We searched among 14 crystals of three elements for one with a shear modulus of 54.9 GPa, within 5.0 GPa, calculating the shear modulus with PET-OMat-S in UPET for one candidate at a time.

Earlier calculations provide the mean nearest-neighbour distance for each candidate, and these values are collected in the following table.

| candidate | mean nearest-neighbour distance (Å) |
|---|---|
| Pt8SeS7 (P1) | 2.34 |
| CsLaCl4 (R-3m) | 2.97 |
| Ti2VC3 (Immm) | 2.12 |
| Mn2CoIr (C2/m) | 2.48 |
| ZnNiW6 (Pm-3) | 2.55 |
| MgCuS2 (P-4m2) | 2.33 |
| TaNb4C5 (P-6m2) | 2.28 |
| InFe2Co (P4/mmm) | 2.63 |
| Ta2NbC3 (P-6) | 2.15 |
| Fe3Co2Pd (P4/mmm) | 2.49 |
| AlIn4Sb5 (R3m) | 2.82 |
| HfAlAu (half-Heusler) | 2.72 |
| TaCo2Ni (Pmm2) | 2.47 |
| Zr3HfN4 (P4/mmm) | 2.27 |

The choice of candidates was guided by earlier results for crystals of three elements, in which a larger mean nearest-neighbour distance mostly goes together with a lower shear modulus.

The first candidate, CsLaCl4, gives a shear modulus of 9.0 GPa.

The value falls short of the target, and we therefore selected HfAlAu, whose mean nearest-neighbour distance of 2.72 Å is smaller. Its calculation gives 49.5 GPa.

A straight line through the last two results puts the target at a mean nearest-neighbour distance of about 2.69 Å. Of those left, InFe2Co comes nearest (2.63 Å), and it gives 53.4 GPa.

This candidate is accordingly the crystal in question, which brought the search to an end.